# Finding the biaxial strain in the (001) plane that gives SrCl2 (fluorite) a desired strain normal to the plane

The question addressed here is at which biaxial strain in the (001) plane the strain normal to the plane of SrCl2 (fluorite) reaches −0.56 %, within 0.10 %, and it is answered by PBEsol calculations in the unnamed code. Calculations are available only at -2, -1, +1 and +2 %, so the answer can be given only in terms of these settings.

A first calculation at +2 % gives a value of −1.04 %.

The present value is too low. Given that a crystal that is stretched in a plane usually gets thinner across it, the appropriate step is towards +1 %, and the run at that setting returned −0.54 %.

This lies within the tolerance of the target, and the search therefore ends here.

By interpolation between the runs, a value of exactly −0.56 % corresponds to a setting of about +1.04 %.